Our question: at what biaxial strain in the (010) plane does the energy above the undeformed crystal of NaLiB2F8 (Amm2) reach 0.35 meV/atom, within 0.05 meV/atom? We answer it with PBEsol calculations in VASP. Keep in mind that we cannot pick any setting we like. Runs exist for -1, -0.5, +0.5 and +1 % and nothing else.

The first run is at -1 %. It gives 0.84 meV/atom. We started at the extreme setting. The value was too high. So we can only move in one direction, and +0.5 % comes next. It gives -0.16 meV/atom. Now the target is bracketed. It falls between the values at -1 % and +0.5 %. We run at -0.5 %, in between. The result is 0.35 meV/atom. The result lies within the tolerance. The search is over after three runs.